# Selecting from films with (100) faces by surface energy

We search among 10 films with (100) faces for one with a surface energy of 1.125 J/m² within 0.090 J/m², computing one candidate after the other with PBE in VASP 6.6.1. We start from the mean nearest-neighbour distance of the candidates, which earlier calculations provide and the following table shows.

```
candidate,crystal structure,film,mean nearest-neighbour distance (Å)
TiNi4W(100),C2/m,7.8 Å,2.5316
TiVO4(100),P-42_1m,6.9 Å,1.8360
Hg5Te3Se2(100),Imm2,9.2 Å,2.7024
SnSb(100),I-4m2,15.1 Å,3.0822
YSc4N5(100),C2/m,9.4 Å,2.1074
TiPtSi2(100),Pmn2_1,4.0 Å,2.4632
LaPt2SiGe(100),P4/nmm,6.5 Å,2.6025
In5Sb2As3(100),Imm2,9.0 Å,2.7035
TiNbSi2(100),Immm,3.6 Å,2.5412
Ga5Sb4As(100),I-4m2,8.7 Å,2.6211
```

For films with (100) faces, earlier results link a larger mean nearest-neighbour distance mostly to a lower surface energy. We pick candidates with this in mind. First we compute Hg5Te3Se2(100) and find a surface energy of 0.103 J/m². Since the value is too low, we choose TiNi4W(100), with a smaller mean nearest-neighbour distance of 2.5316 Å, and obtain 2.480 J/m². Fitting a straight line to the last two results places the target at a mean nearest-neighbour distance of about 2.6290 Å. Ga5Sb4As(100), at 2.6211 Å, is the closest of those left, and its result is 0.453 J/m². A linear estimate from the last two results suggests a mean nearest-neighbour distance of roughly 2.5914 Å. The closest remaining candidate is LaPt2SiGe(100) (2.6025 Å), which yields 1.168 J/m². This meets the target 1.125 J/m², so this crystal is the one we look for. The search ends after four runs.